### Crystals of four elements: screening by maximum zone-centre phonon frequency without LO shift

Which of 10 crystals of four elements has a maximum zone-centre phonon frequency without LO shift of 303 cm⁻¹, within 10 cm⁻¹? The maximum zone-centre phonon frequency without LO shift is calculated with PBEsol in VASP, one candidate at a time.

For each candidate, the bulk modulus is known from earlier calculations:

```
candidate           bulk modulus (GPa)
Al2GaSb2As (P3m1)                 56.3
Ag2PbAsI (P3m1)                   40.2
Cs2InAgF6 (Fm-3m)                 47.8
Mg2AlAgTe4 (I-42m)                42.2
AlCd2AgTe4 (I-42m)                45.2
Mg3TeSeS (P3m1)                   45.5
MgBeCdS3 (P3m1)                   65.7
ZnCdHgTe3 (Imm2)                  44.3
Zn3Be2Se4S (I-4m2)                73.5
Ga2In3As2P3 (Imm2)                67.4
```

Among crystals of four elements, a higher bulk modulus has mostly gone with a higher maximum zone-centre phonon frequency without LO shift in earlier results. The choice of the next candidate relies on this, within crystals of four elements only.

Starting with ZnCdHgTe3, the calculated maximum zone-centre phonon frequency without LO shift is 172 cm⁻¹.

Too low: the search moves to a higher bulk modulus, choosing Cs2InAgF6 (47.8 GPa). The result is 472 cm⁻¹.

By linear estimate from the last two results, the target lies near a bulk modulus of 45.8 GPa. The closest remaining candidate, Mg3TeSeS at 45.5 GPa, gives 351 cm⁻¹.

Linear estimate: a bulk modulus of about 44.6 GPa. The nearest remaining candidate, AlCd2AgTe4 (45.2 GPa), gives 297 cm⁻¹.

The value lies within the tolerance, so this crystal is the answer to the search.